The search covers 10 crystals of space group R-3m for a shear modulus of 20 GPa ± 5 GPa. Each candidate is calculated separately with PBE in the unnamed plane-wave code. The table lists the mean nearest-neighbour distance of every candidate, taken from earlier calculations.

```
candidate   mean nearest-neighbour distance (Å)
Ge2SeS                                     2.76
ZrMoN2                                     2.23
Pb2SeS                                     3.04
InAg3O2                                    2.14
CrAl3Cd2S8                                 2.45
Y2ScAlN4                                   2.28
In2SbP                                     2.86
HfTi4N5                                    2.15
B6Sb                                       1.82
Cs2BrCl                                    3.59
```

For crystals of space group R-3m, earlier results link a larger mean nearest-neighbour distance to a lower shear modulus in most cases. This trend guides which candidate comes next.

1. Candidate one, Ge2SeS, yields 46 GPa.
2. In2SbP follows, chosen for its larger mean nearest-neighbour distance of 2.86 Å. Result: 21 GPa.

The result lies within the tolerance, so the search stops at this crystal.